This section determines the thickness of a film with (11-20) faces at which LiAlO2 (R-3m) has an electron affinity of 2.102 eV, to within 0.020 eV, using HSE06@PBE calculations in GPAW 26.7.0. The structures used here had previously been relaxed with PBE. Only a fixed set of settings could be run, namely 4.2, 5.7, 7.1 and 8.5 Å.

I began at 5.7 Å, which gave 2.166 eV. The value was too high. Since one run alone does not indicate the direction, a second run followed at 8.5 Å, giving 2.039 eV. With the target bracketed by 5.7 Å and 8.5 Å, I chose 7.1 Å, which lies in between, and obtained 2.114 eV. This is within the tolerance, so the search ended there after three runs.

All of the calculations discussed above are summarised in the following table in order of execution.

| thickness (Å) | electron affinity (eV) |
|---|---|
| 5.7 | 2.166 |
| 8.5 | 2.039 |
| 7.1 | 2.114 |